The lattice parameter c of Mg2ZnCdO4 (R-3m) should come to 29.93 Å, within 0.04 Å. Runs with PET-OMat-S in UPET 0.3.1 search for the pressure that gives it. Runs are possible only at 0, 5, 10 and 15 GPa.

At 0 GPa, the first run gives 30.76 Å. Pressure usually shortens the lattice parameters. With the current value too high, the next setting is 5 GPa, which yields 30.44 Å.

A straight line through the two latest runs hits the target at about 13.0 GPa. At 15 GPa, the nearest available setting, the result is 29.93 Å. With this result inside the tolerance, the search is complete.

In order of execution, the runs described above were:

| pressure (GPa) | c (Å) |
|---|---|
| 0 | 30.76 |
| 5 | 30.44 |
| 15 | 29.93 |